The density of Sn2Pb3Te3Se2 (I4mm) should reach 7.041 g/cm³ within 0.020 g/cm³. The strain along [110] under uniaxial stress is varied to find the point. Method: PBE, program: VASP. Calculations can be done for -3, -1.5, 0, +1.5 and +3 % and for no other settings.

First setting 0 %. The value comes out as 7.117 g/cm³. Stretching a crystal usually lowers its density. The value so far is too high. So +3 % is tried next. It gives 6.949 g/cm³.

The last two points on a straight line give about +1.4 % for the target. The run goes to +1.5 %, the nearest option, and gives 7.034 g/cm³. This lies within the tolerance. The search ends.